We searched for the pressure at which FeCo2Te4 (C2/m) had a density of 8.68 g/cm³, allowing a deviation of 0.04 g/cm³. All runs used PBE in VASP. We could only run calculations at 0, 2.5, 5 and 10 GPa, so we limited the search to these settings.

As a starting point we chose 0 GPa. The result was 8.17 g/cm³. We were too low at this stage. Since pressure raises the density, we moved to 5 GPa, on the side that should correct this. That run gave 8.66 g/cm³. This met the target of 8.68 g/cm³ within the tolerance, so we stopped.